We look for the biaxial strain in the (0001) plane at which Si2Ge2C (R3m) has a mean nearest-neighbour distance of 2.100 Å, within 0.001 Å, using PBEsol in Quantum ESPRESSO. We can run the calculations at -3, -2, -1 and 0 %, and at no other settings.

Starting at 0 %, we get 2.117 Å. So far the result is too high, and stretching a crystal usually moves its atoms apart. That points to −1 % as the next setting. It gives 2.110 Å. A straight line through the last two runs reaches the target at about −2.4 %. The nearest available setting is −2 %, which gives 2.104 Å. A linear estimate from the last two runs puts the target near −2.7 %. We run at −3 %, the closest setting available, and get 2.101 Å. The result lies within the tolerance, and the search is done after four runs.